Question: at which share of Zn replaced by Cd does the density of MgZn3O4 (Cmc2_1) reach 5.09 g/cm³, within 0.04 g/cm³? The answer is obtained from PBEsol calculations in Quantum ESPRESSO. Calculations are available only at 0, 16.7, 66.7, 83.3 and 100 %.

Starting at 0 %, the value obtained is 5.00 g/cm³. The value from the first run, taken at the outermost setting, was too low. This left one side of the range open, and 66.7 % was tried next, with the result 5.67 g/cm³. By a linear estimate from the two latest runs, the target lies at about 9 %. The run is made at 16.7 %, the nearest possible setting, and gives 5.20 g/cm³. The search ends without a match. Settings 0 % and 16.7 % are neighbours and their results enclose 5.09 g/cm³, yet both fall outside the tolerance. Closest: 0 %, 5.00 g/cm³. Interpolated setting for the target: about 8 %.